The question is which biaxial strain in the (0001) plane gives CaMg2Sb2 (P-3m1) an isotopically pure lattice thermal conductivity at 300 K of 4.0 W/(m K), with a tolerance of 0.1 W/(m K). PET-OMat-S calculations in UPET settle it. Only the settings 0, +1, +2 and +3 % are available for calculation, and no values in between can be run.

The search begins at 0 %, with a result of 4.3 W/(m K). The opening run, at the extreme setting, gave a value above the target. That leaves settings on a single side, and +1 % came next, with a result of 4.0 W/(m K). That result is within the tolerance, and the search stops after two runs.